The target is a mean nearest-neighbour distance of 2.3881 Å ± 0.0030 Å for FeNi (P4/mmm). The thickness of a film with (110) faces is varied and each setting is evaluated with PBEsol in the unnamed plane-wave code. Calculations are available only at the following settings: 3.5, 7, 10.5 and 14 Å.

The search starts at 7 Å, giving 2.4295 Å. This is above the target. A second run at 14 Å establishes the direction and gives 2.4481 Å.

The change was in the wrong direction. Reversing to 3.5 Å gives 2.3892 Å. The target of 2.3881 Å is thus reached within tolerance after three runs.